**Setting the mean nearest-neighbour distance of MnFeNi2P2 (Pmn2_1): a search over biaxial strain in the (001) plane**

Search over biaxial strain in the (001) plane for MnFeNi2P2 (Pmn2_1). Goal: mean nearest-neighbour distance 2.180 Å ± 0.001 Å. Each run uses PBEsol in VASP 6.6.1. The available settings are limited to -1, 0, +1 and +2 %.

Starting at +1 %, the calculation gives 2.186 Å.
Too high. With one run the direction is unknown, so a second run is made at 0 %: 2.195 Å.
From a straight line through the two latest results, the target is expected near +1.7 %. At +2 %, the nearest setting available, the result is 2.180 Å.
This meets the target of 2.180 Å within tolerance, so no further runs are needed.